Target: a volume per atom of 16.30 Å³ ± 0.03 Å³ for NbV (Cmmm). Setting varied: biaxial strain in the (010) plane. Method: PBE, run in CP2K 2026.2. Only the settings -2.4, -1.2, 0, +1.2 and +2.4 % are available for runs.

Starting at 0 %, the result is 16.00 Å³. So far the value is too low, and stretching a crystal usually gives it more volume. Hence the next run uses +2.4 %. Result: 16.28 Å³. This matches the target of 16.30 Å³ within the tolerance, so the search ends after two runs.